At which share of Si replaced by Ge does the mean nearest-neighbour distance of PdSi (Pnma) reach 2.4709 Å, within 0.0030 Å? We answer this with MACE-MPA-0 calculations in MACE 0.3.16. Keep in mind that runs can be done at 0, 25, 50, 75 and 100 % and nowhere in between.

At 100 %, the first result is 2.5221 Å. The first result, taken at an end of the range, was too high. That leaves settings on one side only, so we go on with 75 %, which yields 2.5034 Å. A linear estimate from the last two runs points to about 32 %, so we run at 25 %, the closest setting, and get 2.4716 Å. This meets the target within the tolerance, and the search ends.